# Strain along [100] under uniaxial stress needed for a target minimum direct gap in B3PN2 (I-4m2)

At which strain along [100] under uniaxial stress does the minimum direct gap of B3PN2 (I-4m2) reach 1.380 eV, within 0.020 eV? Calculations with PBEsol in Quantum ESPRESSO answer this. The data set covers 0, +1.5, +3 and +4.5 % and no other settings.

The search begins at 0 %, with a result of 1.468 eV. At the end setting of the first run, the value was too high. So the search can only move one way. +3 % comes next, with a result of 1.268 eV.

By a straight line through the last two points, the target lies at about +1.3 %. Nearest setting: +1.5 %. Result: 1.370 eV. The result is within the tolerance, so no further run is needed.